Calculations with PBEsol in VASP 6.6.1 were used to establish at which share of Cd replaced by Hg the lattice parameter a of ZnCd5Te3Se3 (Cm) comes to 16.361 Å, with a tolerance of 0.005 Å. Of all conceivable settings, runs are possible only at 0, 20, 60, 80 and 100 %.

The first setting tested was 20 %, giving 16.376 Å. As the result lies above the target and the trend is not yet known, a second point was calculated at 60 %, with the result 16.396 Å. Since the result departed further from the target, the search was continued on the other side at 0 %, where 16.351 Å was obtained. Between 0 % and 20 %, two adjacent settings, the target of 16.361 Å is crossed, but neither result is close enough to it. The nearest value is 16.351 Å, for 0 %. By linear interpolation, the target would be reached at about 8 %.

A complete list of the runs, in the order in which they were performed, is given in the table below.

| share replaced (%) | a (Å) |
|---|---|
| 20 | 16.376 |
| 60 | 16.396 |
| 0 | 16.351 |